The question was which of 9 crystals of space group Pm has a minimum direct gap of 1.117 eV, within 0.040 eV. The minimum direct gap had to be calculated with optB88-vdW in CP2K for one candidate at a time. The structures were not relaxed in these calculations but had been relaxed with PBE+D3(BJ) before.

The known values of mean atomic mass for the candidates are these:

```
candidate,mean atomic mass (u)
W3MoSe4S4,91
Sb8Te3Se9,103
Ag2PH2Cl,47
MgSnO2,44
MoTeSe,101
Au2PH2Cl,77
WMoSe2S2,84
ZrHfSn2S8,64
Bi3SbTe5Se,147
```

Among crystals of space group Pm, a higher mean atomic mass has mostly gone together with a smaller minimum direct gap in earlier results, and this guided the search.

The first calculation, for Au2PH2Cl, gave 0.641 eV.

To bring the value up, the next crystal needed a lower mean atomic mass. I took MgSnO2, with 44 u, and the result was 1.823 eV.

A straight line through the last two results puts the target at a mean atomic mass of about 64 u. Of the candidates left, ZrHfSn2S8 comes nearest, at 64 u, and it gave 1.126 eV.

This crystal is therefore the one sought, found after three runs.